We look among 11 crystals of three elements for a shear modulus of 61.55 GPa within 4.00 GPa, calculating one candidate after another with GFN1-xTB in tblite 0.8.0. Known volumes per atom of the candidates, from earlier calculations:

| candidate | structure | volume per atom (Å³) |
|---|---|---|
| Be4Te3Se | P-4m2 | 20.39 |
| B3PN2 | R32 | 11.98 |
| GeSiC2 | P-4m2 | 11.77 |
| Si5SnC6 | Pm | 11.54 |
| Ti3CN2 | C2/c | 9.42 |
| Ti7MoN8 | P2/m | 9.23 |
| B5P4N | R3m | 10.79 |
| MgGa2O4 | R3m | 10.82 |
| In4AsP3 | Cm | 26.92 |
| GaInP2 | R3m | 24.12 |
| Al8As5P3 | R3m | 21.52 |

Guide: for crystals of three elements, earlier results show a lower shear modulus mostly where the volume per atom is larger. First: B5P4N, giving 129.29 GPa. Too high. Next is Al8As5P3, whose volume per atom is larger (21.52 Å³). Result: 31.45 GPa. The result is too low. Be4Te3Se, with the smaller volume per atom of 20.39 Å³, follows and gives 59.63 GPa. This crystal is therefore the answer, found after three runs.